I am searching for the biaxial strain in the (0001) plane that brings the volume per atom of GaAlN2 (P3m1) to 10.953 Å³, within 0.030 Å³. Each run is a PBE calculation in VASP. Runs are possible at -1.5, -0.75, 0, +0.75 and +1.5 % and at no other setting.

I started at 0 % and got 11.200 Å³. The current value is too high, and stretching a crystal usually gives it more volume. That points me to −0.75 %, which came out at 11.077 Å³. A straight line through the last two runs reaches the target at about −1.51 %. The nearest setting available is −1.5 %, which gives 10.949 Å³. Close enough to 10.953 Å³. Search done.

The table below collects the runs from this entry in the order I ran them.

| strain (%) | volume per atom (Å³) |
|---|---|
| 0 | 11.200 |
| −0.75 | 11.077 |
| −1.5 | 10.949 |